The task is set for In4Sb3N (P-43m). At which share of In replaced by Al does its density come to 5.7 g/cm³, within 0.1 g/cm³? Calculations with PBEsol in SIESTA are used to answer this. Runs are possible only at 0, 25, 50, 75 and 100 %.

The search is started at 75 %. The result is 4.8 g/cm³. The value is too low. Which way to go cannot be told from one run. A second run at 50 % gives 5.3 g/cm³. A straight line through the last two runs reaches the target at about 30 %. The nearest available setting is 25 %. It gives 5.7 g/cm³. The target of 5.7 g/cm³ is therefore reached within the tolerance. The search stops here.